The share of Cd replaced by Mg required for a chosen lattice parameter a in CdI2 (single layer)

At which share of Cd replaced by Mg does the lattice parameter a of CdI2 (single layer) come to 4.2944 Å, to within 0.0060 Å? We answer this question with PBE calculations in GPAW 26.7.0. The search is restricted to the settings at which runs can be performed, namely 0, 25, 50, 75 and 100 %.

Starting at 75 %, we obtain 4.2354 Å.

Because the value is too low and its dependence on the setting is not yet known, a second run follows at 25 %. It gives 4.2958 Å.

This agrees with the target within the tolerance, and the search concludes.